Finding the biaxial strain in the (001) plane that gives Ta3NbO10 (Pm) a set band gap

The task was to find the biaxial strain in the (001) plane that brought the band gap of Ta3NbO10 (Pm) to 2.61 eV, within 0.01 eV. Calculations were done with PBE in SIESTA 5.4.2. All structures had first been relaxed with LDA. The search was limited to the settings for which runs were possible, namely 0, +1.2, +2.4 and +3.6 %.

The search began at 0 %, with a result of 2.80 eV.

Because the first run, at an extreme setting, already gave a value that was too high, the search could only move in one direction. +1.2 % came next and gave 2.74 eV.

A linear estimate from the last two runs put the target near +3.8 %, so we ran at +3.6 %, the closest setting available. It gave 2.61 eV.

That result lay close enough to the target of 2.61 eV, so no further runs were made.

The following table records each run in the sequence in which it was performed.

| strain (%) | band gap (eV) |
|---|---|
| 0 | 2.80 |
| 1.2 | 2.74 |
| 3.6 | 2.61 |